The target is a transverse strain of -0.371 % ± 0.040 % for WMo3N4 (Fmm2). The required strain along [010] under uniaxial stress is found from PBEsol runs in VASP 6.6.1. Calculations are available only at -1.6, -0.8, +0.8 and +1.6 %.

The run at +0.8 % returns -0.185 %.

With the value too high, the next step follows from physics: a crystal that is stretched in one direction usually shrinks across it. Hence +1.6 %, giving -0.367 %.

This is within tolerance, and the search ends.